Among 14 crystals that contain silicon, we search for one with a minimum direct gap of 2.28 eV, within 0.20 eV, calculating each candidate in turn with PBE+D3 in SIESTA.

Each candidate's formation energy comes from earlier calculations and appears in the table below.

```
candidate           formation energy (eV/atom)
SiO2 (P3_121)                          −2.6742
Cu2HgSiSe4 (I-4)                       −0.2400
SiGeO4 (Cmmm)                          −2.0788
Na2ZnSiO4 (C222_1)                     −2.2160
Mg2SiO4 (Pbam)                         −2.8693
SiC (zinc blende)                      −0.2591
SiO2 (P3_221)                          −2.7757
SiO2 (I4_1/amd)                        −2.6649
Mg2SiO4 (spinel)                       −2.9071
MgSiN2 (R3m)                           −1.0591
Mg2SiO4 (Pnma)                         −2.9687
Mg2SiGeN4 (Pc)                         −1.0750
Mg2SiO4 (P-3m1)                        −2.9091
SiO2 (P6_222)                          −2.7454
```

In earlier results for crystals that contain silicon, candidates whose formation energy is higher mostly have a minimum direct gap that is smaller. This guides which one the search tries. We begin with Mg2SiO4 (Pbam), which gives 4.42 eV. Since the value lies above the target, we choose SiGeO4 for its higher formation energy, −2.0788 eV/atom. Its result is 2.34 eV. That matches the target of 2.28 eV, and the search ends after two runs.